One at a time, 11 crystals that contain aluminium are calculated with SevenNet-0 in SevenNet until one gives a Young's modulus of 277.73 GPa within 8.00 GPa. The table below lists the formation energy of each candidate, known from earlier calculations.

```
candidate            formation energy (eV/atom)
ScAl3O6 (R-3)                             -3.13
LuAl3O6 (R3)                              -3.15
YScAl2N4 (P2/m)                           -1.38
AlInO3 (R3)                               -2.19
AlInCo2Cu2 (P3m1)                          0.15
Ti3Al3C5 (P6_3/mmc)                       -0.58
BaLuAl4Ge4 (P2/m)                         -0.36
YAlN2 (P3m1)                              -1.25
Y3AlIn2N6 (P3m1)                          -0.90
Al3GaB2As6 (P31m)                         -0.16
NaLiAl2Si4O12 (C2)                        -2.79
```

Among crystals that contain aluminium, a higher formation energy has mostly gone with a lower Young's modulus in earlier results. The choice of candidates follows this trend.

The calculation for Y3AlIn2N6 comes first and returns 97.68 GPa.

A lower formation energy is needed, and ScAl3O6 (-3.13 eV/atom) is calculated next, returning 272.45 GPa.

This identifies the crystal sought, which concludes the search.